The following question is considered: at which pressure is a lattice parameter c of 6.2172 Å obtained for Sc2AlInN4 (Imma), within 0.0040 Å? It is answered by calculations with PBEsol in GPAW. The settings open to calculation are restricted to 0, 3, 6 and 9 GPa.

At 0 GPa, the first run yields 6.2744 Å. The value obtained so far is too high. Since pressure usually shortens the lattice parameters, the next run is made at 3 GPa, which gives 6.2444 Å. A linear estimate from the last two runs places the target at about 5.7 GPa. The run is therefore made at 6 GPa, the nearest available setting, and yields 6.2159 Å. With this result the target of 6.2172 Å is reached within the tolerance, and the search is ended.